The aim is to find, among 14 crystals of space group R32, one with a band gap of 3.34 eV within 0.20 eV. Candidates are calculated one by one using HSE06@PBE in GPAW 26.7.0. The crystal structures were relaxed beforehand with r2SCAN.

Each candidate's mean atomic mass has already been determined and is shown in the following table.

```
candidate    mean atomic mass (u)
LaLuAl2O6                   46.38
ZrIn2PbO6                   62.41
NaLi3Ta4O12                 47.98
GaInO3                      46.51
HfAl2PbO6                   53.56
CaHfAl2O6                   36.85
LaYAl2O6                    37.78
RbZn2BBr2O3                 48.32
SiO2                        20.03
Ga7Te10                    103.77
LaYO3                       55.16
BaAl2SnO6                   40.60
ZrAl2PbO6                   44.84
LaAl2BiO6                   49.78
```

For crystals of space group R32, earlier calculations indicate that a smaller band gap mostly accompanies a higher mean atomic mass. The candidates are ranked accordingly.

1. The first candidate is LaAl2BiO6, with a calculated band gap of 3.97 eV.
2. As the value exceeds the target, a crystal with a higher mean atomic mass is chosen next. This is LaYO3, at 55.16 u, and the result is 5.56 eV.
3. Against the rule of thumb, LaYO3 takes the value further from the target. Clearly the mean atomic mass is not all that matters, and the search goes on. Since the value is too high, ZrIn2PbO6 is tried next because of its higher mean atomic mass of 62.41 u. Its result is 3.28 eV.

The value is close enough to 3.34 eV, so this is the crystal required.